### Elastic constant C11 of SnS2 (CdI2 type) as a function of pressure

Calculations with PBE+D3(BJ) in Quantum ESPRESSO 7.5 are used to find the pressure at which SnS2 (CdI2 type) attains an elastic constant C11 of 143.68 GPa, to within 2.00 GPa. Runs can be carried out at 0, 1.5, 3, 4.5 and 6 GPa, and at no other setting.

A first calculation at 0 GPa yields 127.21 GPa.

The value from the first run, made at the end of the available range, is too low. The search accordingly moves to the settings that remain on one side, beginning with 1.5 GPa, which gives 138.12 GPa.

The direction was correct but the change too small. A run further on, at 3 GPa, yields 147.53 GPa.

No available setting meets the target within the tolerance. The target of 143.68 GPa lies between the results for the neighbouring settings 1.5 GPa and 3 GPa, but neither result is close enough. The nearest is 3 GPa, with 147.53 GPa, and a linear interpolation between the two reaches the target at about 2.4 GPa.